I go through 11 crystals that contain germanium one by one, calculating the effective hole mass with HISS in the unnamed code, until one is within 0.030 mₑ of 0.926 mₑ. For each candidate the band gap is already known from earlier calculations, as follows.

| candidate | structure | band gap (eV) |
|---|---|---|
| Cd2Ge2As3P | C2 | 1.2 |
| HfMnIrGe | F-43m | 1.5 |
| FeAg2GeSe4 | Pmn2_1 | 1.6 |
| TiMnIrGe | F-43m | 1.7 |
| SiGeSn2O8 | I-4m2 | 5.2 |
| Ti4Ni3PtGe4 | P-43m | 0.4 |
| ZnGeSbP | I2_12_12_1 | 1.1 |
| ZrMnIrGe | F-43m | 1.8 |
| IrGeP | Pmn2_1 | 0.7 |
| MgBeGe2As4 | I-4 | 1.7 |
| CaGeO3 | cubic perovskite | 4.1 |

Among crystals that contain germanium, a larger band gap has mostly gone with a larger effective hole mass in earlier results, so I let the band gap guide my choice.

1. The first crystal I calculate is TiMnIrGe, with an effective hole mass of 0.333 mₑ.
2. The result is too low. Next is ZrMnIrGe, with a band gap of 1.8 eV, which is larger. It gives 0.275 mₑ.
3. ZrMnIrGe does not follow the guide: its result is further off. So band gap is not the only thing that matters, and I continue. Since the value is too low, I pick CaGeO3, whose band gap is larger at 4.1 eV. Result: 0.911 mₑ.

This is the crystal I was looking for, and the search ends after three runs.